Biaxial strain in the (0001) plane as a control parameter for the in-plane stress of Ge2Sn4Te5Se (P3m1)

Calculations with PBE in VASP are used to find the biaxial strain in the (0001) plane at which the in-plane stress of Ge2Sn4Te5Se (P3m1) is -2.25 GPa, within 0.20 GPa. Runs can be performed at -3, -1.5, +1.5 and +3 % and at no other settings.

Starting at +1.5 %, the calculation returns 0.98 GPa.

The current value is too high. It is known that more stretching needs more tensile stress. The search therefore moves to -3 %, which yields -2.15 GPa.

The target, -2.25 GPa, is thus reached within the tolerance after two runs.